For Ta2O5 (Pmmn), the aim is to find the strain along [001] under uniaxial stress at which the uniaxial stress comes to 3.912 GPa within 0.700 GPa. Calculations with PET-OMat-S, carried out in UPET 0.3.1, settle the matter. The search is confined to the settings -1.5, -0.75, +0.75 and +1.5 %, since these are the only ones at which a run can be made.

Starting at −1.5 %, one obtains −10.311 GPa.

It is known that more stretching needs more tensile stress. With the current value too low, this fixes the side on which the search must continue, and the run with −0.75 % returned −4.801 GPa.

Taking the last two results as lying on a straight line gives an estimate of about +0.44 % for the target. The closest setting available is +0.75 %, where the calculation gives 2.140 GPa.

The change was in the right direction but fell short, and a run at +1.5 %, further along, gives 3.822 GPa.

That is close enough to 3.912 GPa, so no further run is needed.